Here's a search through 11 crystals of space group P-4m2 for a density of 0.965 g/cm³ (tolerance 0.200 g/cm³). Each density is a PBE calculation in VASP, done one candidate at a time.

For each candidate, the mean atomic mass is already available:

```
candidate  mean atomic mass (u)
SnBiO2                       90
Ge7Sn                        78
DyW2                        177
Na16H                        22
Si2B3                        18
MgCdTe2                      98
Be3CdSe4                     57
GeSb3O2                      78
Sr2WPb3C2                   126
BP2                          24
Ga4P3N                       48
```

Looking at earlier results for crystals of space group P-4m2, those with a higher mean atomic mass tend to have a higher density. I used that to pick candidates.

1. Starting with MgCdTe2, the calculated density is 4.600 g/cm³.
2. Since the result is above the target, I picked a crystal with a lower mean atomic mass, Ga4P3N with 48 u, and got 4.379 g/cm³.
3. That's above the target. Next is Na16H, whose mean atomic mass is lower at 22 u, and it gives 1.012 g/cm³.

This one meets the target of 0.965 g/cm³, so the search ends here after three runs.